## Searching among crystals of space group R3m for a crystal with a given elastic constant C11

Question: which of these 11 crystals of space group R3m reaches an elastic constant C11 of 451.30 GPa, within 20.00 GPa? I answer it by calculating candidates one by one with PET-OMAD-S in UPET 0.3.1. Here is the mean nearest-neighbour distance of each candidate as known from earlier calculations.

```json
[
  {"candidate": "Ga2In5Sb7", "mean nearest-neighbour distance (Å)": 2.751},
  {"candidate": "GeTe", "mean nearest-neighbour distance (Å)": 2.836},
  {"candidate": "Zn3CdSe3S", "mean nearest-neighbour distance (Å)": 2.407},
  {"candidate": "InBAs2", "mean nearest-neighbour distance (Å)": 2.226},
  {"candidate": "Si7GeC8", "mean nearest-neighbour distance (Å)": 1.891},
  {"candidate": "ZrVWC2", "mean nearest-neighbour distance (Å)": 2.127},
  {"candidate": "Mg4Te2SeS", "mean nearest-neighbour distance (Å)": 2.595},
  {"candidate": "BePbTeS", "mean nearest-neighbour distance (Å)": 2.361},
  {"candidate": "TiMoCN", "mean nearest-neighbour distance (Å)": 2.107},
  {"candidate": "Ta2V2SiC3", "mean nearest-neighbour distance (Å)": 2.167},
  {"candidate": "Li4Ag2PbBi", "mean nearest-neighbour distance (Å)": 2.868}
]
```

Earlier results for crystals of space group R3m show that those with a larger mean nearest-neighbour distance mostly have a lower elastic constant C11. I use this to choose the next candidate.

1. I start with Li4Ag2PbBi, whose elastic constant C11 comes out as 81.06 GPa.
2. To bring the value up I need a smaller mean nearest-neighbour distance, so I calculate Ta2V2SiC3 (2.167 Å) and find 361.79 GPa.
3. A linear estimate from the last two results gives a mean nearest-neighbour distance of about 1.943 Å. The closest remaining candidate is Si7GeC8 (1.891 Å), which yields 454.56 GPa.

This crystal meets the requirement, and the search ends.